### Sifting through films with (110) faces in pursuit of a given ionisation energy

We look for a crystal with an ionisation energy of 6.667 eV, within 0.300 eV, among 10 films with (110) faces, calculating one candidate after another with HISS in the unnamed code. The crystal structures had already been relaxed with HSE06 before these calculations were made. The table that follows sets out the band gap for each candidate, taken from earlier calculations.

| candidate | crystal structure | film | band gap (eV) |
|---|---|---|---|
| Ba3ZnN2O(110) | P4/mmm | 8.6 Å | 1.728 |
| Sr2ZnAsP(110) | Cmc2_1 | 12.2 Å | 1.429 |
| ZnMoO4(110) | P2/c | 3.6 Å | 5.699 |
| MgHgTe2(110) | I-42d | 13.7 Å | 2.321 |
| Ca2Ge3O8(110) | C2/m | 5.1 Å | 5.784 |
| Sr2SnO4(110) | Cmce | 7.8 Å | 4.781 |
| TiO2(110) | Pbcn | 3.5 Å | 5.734 |
| Ga2GeTe(110) | I-42d | 12.6 Å | 1.319 |
| CdSn4Se5(110) | I4/m | 13.2 Å | 1.065 |
| Mg2V2O7(110) | C2/m | 10.1 Å | 5.373 |

Looking at earlier results for films with (110) faces, a larger band gap generally comes with a higher ionisation energy. This trend, limited to films with (110) faces, shapes the search. Beginning with TiO2(110), we obtain an ionisation energy of 9.442 eV. That is too high, so the next candidate should have a smaller band gap: MgHgTe2(110), with 2.321 eV. It gives 6.085 eV. Since the value is below the target, a crystal with a larger band gap comes next. Sr2SnO4(110), whose band gap is 4.781 eV, yields 6.524 eV. Sr2SnO4(110) meets the target with 6.524 eV, after three runs.